We look for the pressure that gives B (R-3m) a shortest interatomic distance of 1.648 Å, to within 0.001 Å, using PBEsol in the unnamed code. We can run the calculations only at 0, 0.3, 1.5, 5, 7.5 and 10 GPa.

At 5 GPa the calculation returns 1.654 Å. The current value is too high. Because pressure usually brings the atoms closer together, the search continues with 10 GPa and gets 1.643 Å. We fit a straight line to the last two runs, which hits the target near 7.73 GPa. The run at 7.5 GPa, closest to that, gives 1.649 Å. That is within the tolerance. The search takes three runs in total.